To determine the biaxial strain in the (0001) plane at which VMoN2 (P-3m1) attains a minimum optical phonon frequency of 237.98 cm⁻¹, within 1.00 cm⁻¹, a series of PBEsol calculations was carried out in the unnamed plane-wave code. Calculations are available only at -3, -1.5, 0, +1.5 and +3 %, so the search is confined to these settings.

At 0 %, the initial run yields 233.21 cm⁻¹.

The result lies below the target. To find out which way to go, a further run at -1.5 % was performed, which gives 238.32 cm⁻¹. This is close enough to the target of 237.98 cm⁻¹, and the search ended after two runs.